The goal is a minimum optical phonon frequency of 148.0 cm⁻¹ for WMoO4 (Cmmm), within 1.0 cm⁻¹. We vary the strain along [010] under uniaxial stress and calculate with PBE in the unnamed plane-wave code. Calculations are available only at -1.5, -0.75, 0, +0.75 and +1.5 %.

The search begins at 0 %, with a result of 142.0 cm⁻¹. The result is too low. To find the direction, we run at -0.75 % and obtain 135.6 cm⁻¹. A straight line through the last two points meets the target near +0.70 %. We take +0.75 %, the nearest setting, which gives 147.7 cm⁻¹. The result lies within the tolerance. The search ends after three runs.